### Finding the share of Se replaced by Te at which Ga2SeS (single layer) reaches a target mean nearest-neighbour distance

We search for the share of Se replaced by Te at which the mean nearest-neighbour distance of Ga2SeS (single layer) equals 2.42 Å within 0.01 Å, using r2SCAN in GPAW 26.7.0. Runs can only be done at 0, 33.3, 66.7 and 100 %. Nothing in between is available.

A first run at 66.7 % gives a value of 2.45 Å.

With the value too high and no trend from one run, the next calculation at 33.3 % gives 2.43 Å.

The target of 2.42 Å is met within the tolerance, and the search finishes after two runs.